## The ionisation energy of films with (11-20) faces: finding a match to a target

Which of 11 films with (11-20) faces has an ionisation energy of 5.4 eV, within 0.1 eV? The ionisation energy is calculated with r2SCAN in VASP, one candidate at a time. For each candidate, the band gap is known from earlier calculations:

```
candidate           crystal structure             film  band gap (eV)
ScInO3(11-20)                    P3m1           10.1 Å            2.2
Al2O3(11-20)                      R3m            6.0 Å            4.8
Ge3Sn2Te4Se(11-20)                R3m            8.5 Å            0.8
MgPbSe2(11-20)                   R-3m            4.1 Å            2.7
GaBN2(11-20)                     P3m1            8.6 Å            2.4
Cs4CdAsP(11-20)                   R3m            6.2 Å            0.7
CaClF(11-20)                 P6_3/mmc            3.9 Å            6.2
SrBi2O6(11-20)                  P-31m           11.1 Å            1.3
Si3Ge(11-20)                      R3m  7.8 Å, H-capped            1.4
Cd2SeS(11-20)                    P3m1            4.2 Å            2.7
ZnAlAsSe(11-20)                   R3m            6.0 Å            1.4
```

Earlier results for films with (11-20) faces show that those with a larger band gap mostly have a higher ionisation energy. This guides the choice.

1. For Cd2SeS(11-20), the first candidate, the ionisation energy is 6.3 eV.
2. This is above the target. A candidate with a smaller band gap should help, and ScInO3(11-20) has one, at 2.2 eV. Its result is 4.6 eV.
3. Linear estimate from the last two results: a band gap of about 2.4 eV. Next is GaBN2(11-20), nearest at 2.4 eV, giving 5.4 eV.

This is the crystal that was looked for, and the search ends.